At which biaxial strain in the (10-10) plane does the mean nearest-neighbour distance of Ti5Al2C3 (R-3m) reach 2.244 Å, within 0.001 Å? PET-MAD-S 1.6 calculations in UPET 0.3.1 answer this. Only -1, -0.5, 0, +0.5 and +1 % are available as settings for the runs.

The search begins at 0 %, which gives 2.259 Å.

We know that stretching a crystal usually moves its atoms apart. With the current value too high, this points to -1 %, which yields 2.244 Å. The result meets the target 2.244 Å within the tolerance, and we stop here after two runs.